Which of 16 crystals that contain gallium has a band gap of 1.930 eV, within 0.200 eV? The band gap is calculated with PBE0@PBE in GPAW, one candidate at a time. The geometries were relaxed with r2SCAN prior to these calculations.

For every candidate the mean atomic mass is available beforehand:

| candidate | mean atomic mass (u) |
|---|---|
| GaInHgSe4 (I-4) | 100.15 |
| AlGaIn2S6 (R3) | 51.87 |
| GaAlAs2 (R3m) | 61.64 |
| Ga6AsP5 (P3m1) | 54.01 |
| Al3Ga2In3P8 (Cm) | 50.79 |
| ZnAlGaO4 (Imma) | 32.30 |
| Ga3SbAs2 (Cm) | 80.13 |
| Ga3In2B3N8 (Pm) | 36.46 |
| GaB2As3 (Imm2) | 52.68 |
| AlGaO3 (R32) | 28.94 |
| AlGaIn2As2P2 (Fmm2) | 67.27 |
| AlGaIn2S6 (P1) | 51.87 |
| GaIn3Hg2Se8 (C2) | 103.37 |
| Ga3InHg2Se8 (C2) | 96.92 |
| AlGaIn2P4 (Pm) | 56.28 |
| GaAgSeS (I2_12_12_1) | 72.16 |

Among crystals that contain gallium, a higher mean atomic mass has mostly gone with a smaller band gap in earlier results. The choice of the next candidate relies on this, within crystals that contain gallium only.

The first candidate is Al3Ga2In3P8, with a band gap of 2.733 eV. Too high: the search moves to a higher mean atomic mass, choosing AlGaIn2As2P2 (67.27 u). The result is 2.041 eV. This crystal is the one that was looked for. No further candidates are checked.